A target minimum direct gap among films that contain oxygen

The aim is to find, among 12 films that contain oxygen, one with a minimum direct gap of 3.38 eV, within a tolerance of 0.10 eV. The calculations use RPBE in SIESTA and are done one candidate at a time.

Earlier calculations give the mean nearest-neighbour distance for every candidate, as shown in the following table.

```
candidate         crystal structure                    film  mean nearest-neighbour distance (Å)
Zr3Hf3Se4O8(001)                  –  8 Å, Se at the surface                                2.217
ZnP2O6(001)                    C2/c                   4.7 Å                                1.586
Ta2O5(010)                     Cmmm                  19.7 Å                                1.951
Hf2Sn3O10(001)                    –  8 Å, Hf at the surface                                2.013
ZrHfO4(001)                       –   8 Å, O at the surface                                2.033
GeO2(0001)                   P3_221                   9.6 Å                                1.790
SiO2(100)                    rutile                  10.5 Å                                1.762
SiGeO4(110)                  I4_1md                   6.5 Å                                1.796
Zr3Hf3S4O8(001)                   –   8 Å, S at the surface                                2.174
SnO2(001)                         –  8 Å, Sn at the surface                                2.041
In2O3(10-11)                   R-3c                   4.6 Å                                2.130
Si2Sn3O10(001)                    –  8 Å, Si at the surface                                1.827
```

We rely on a trend seen in earlier results for films that contain oxygen. Those with a larger mean nearest-neighbour distance mostly have a smaller minimum direct gap.

Starting with In2O3(10-11), we obtain 1.02 eV. The value lies below the target. The next candidate, SiO2(100), has a smaller mean nearest-neighbour distance of 1.762 Å and yields 4.37 eV. Drawing a straight line through the last two results, we expect the target near a mean nearest-neighbour distance of 1.871 Å. Si2Sn3O10(001), with 1.827 Å, is the nearest remaining candidate and gives 0.46 eV. A straight line through the last two results puts the target at a mean nearest-neighbour distance of about 1.778 Å. Of the remaining candidates, GeO2(0001) comes nearest (1.790 Å), and it gives 3.37 eV. This crystal meets the target of 3.38 eV, and the search stops after four runs.